# Search over strain along [001] under uniaxial stress for a target uniaxial stress of AgGaS2 (I-42d)

Task: find the strain along [001] under uniaxial stress at which AgGaS2 (I-42d) has a uniaxial stress of 0.3 GPa (tolerance 0.1 GPa). Calculations are run with N12 in VASP 6.6.1. Only the settings -1.5, -0.75, +0.75 and +1.5 % are available for calculation.

Starting at +1.5 %, a value of 0.6 GPa is found. The value so far is too high. Since more stretching needs more tensile stress, the next setting was taken on the side this indicates: +0.75 %, which gave 0.3 GPa. This is within the tolerance, and the search ends.